Among 13 crystals of three elements, one was sought with a volume per atom of 22.52 Å³, within 0.50 Å³. The r2SCAN calculations, run in the unnamed plane-wave code, took one candidate at a time.

For each candidate, the mean atomic mass was known beforehand:

| candidate | structure | mean atomic mass (u) |
|---|---|---|
| InAg6Sn | Fm-3m | 110.1 |
| Ce3HfO8 | P4/mmm | 60.6 |
| Sc3AlO6 | R3 | 25.8 |
| Nb3CrN4 | Imm2 | 48.3 |
| NiGeC | half-Heusler | 47.8 |
| Ga4SbP3 | R3m | 61.7 |
| Ga2InP3 | Imm2 | 57.9 |
| Au2PCl | R3m | 115.1 |
| SnPb3Se4 | Pm-3m | 132.0 |
| CrReO4 | P-43m | 50.4 |
| CaNiCl3 | cubic perovskite | 41.0 |
| YAgSn | P-62m | 105.2 |
| Al3Cu2Sn | Fmm2 | 54.5 |

For crystals of three elements, earlier results suggested that a higher mean atomic mass usually meant a larger volume per atom, so the search followed that lead. The first candidate was SnPb3Se4, with a volume per atom of 28.96 Å³. The value was too high, pointing to a lower mean atomic mass. The next candidate, InAg6Sn with 110.1 u, gave 18.60 Å³. Joining the last two results with a straight line suggested a mean atomic mass near 118.4 u. Au2PCl, at 115.1 u, was the nearest remaining choice and gave 22.43 Å³. With that result, the search had found its crystal after three runs.